At which biaxial strain in the (111) plane does Y2Ti2O7 (Fd-3m) reach a birefringence of -0.0127, within 0.0020? We answer that by running PBEsol calculations in the unnamed code. Keep in mind that the choices are -1.6, -0.8, 0, +0.8 and +1.6 %. We can't do a run at any other setting.

First try: 0 %, which gives 0.0000. We're over the target. To see which way things go, we try +1.6 %, and that gives 0.0149. From a straight line through the last two runs, the target should be around -1.36 %. We run at -1.6 %, the nearest available setting, and get -0.0158. Somewhere between -1.6 % and 0 % is where we want to be. At -0.8 %, which lies in that range, we get -0.0078. We end up between -1.6 % and -0.8 %, two adjacent settings whose results straddle -0.0127. Neither is close enough. If we pick the nearer, that's -1.6 % at -0.0158, and a straight line between the two results crosses the target at around -1.29 %.